Which of 12 crystals that contain magnesium has a minimum direct gap of 0.8 eV, within 0.1 eV? Candidates are calculated one at a time with r2SCAN+D3(BJ) in VASP. The crystal structures had been relaxed with r2SCAN before these calculations. Known values of mean atomic mass for each candidate are given in the table.

```
candidate    structure  mean atomic mass (u)
MgGeAsP     I2_12_12_1                 50.71
Mg3Cd2O5          R-3m                 37.77
Mg3HgSe2S2        Pmm2                 61.95
Mg2Zn2Te3S        Pmm2                 74.28
Mg2Hg2Te3S        Pmm2                108.08
Mg3Zn2O5          R-3m                 28.37
MgS             P6_3mc                 28.18
Mg2Cd2Te3S        Pmm2                 86.04
MgZn4O5           R-3m                 36.58
Mg6TeSe3S2        P3m1                 47.87
MgAlInO4          Imma                 32.87
MgSnAsP     I2_12_12_1                 62.23
```

Earlier results for crystals that contain magnesium show that those with a higher mean atomic mass mostly have a smaller minimum direct gap. This was used to guide the choice. Starting with Mg2Cd2Te3S, the calculated minimum direct gap is 1.6 eV. The result is too high, so a crystal with a higher mean atomic mass is chosen next: Mg2Hg2Te3S, with 108.08 u. It gives 0.8 eV. The search ends here, as this crystal fits the target. In total, two runs were made.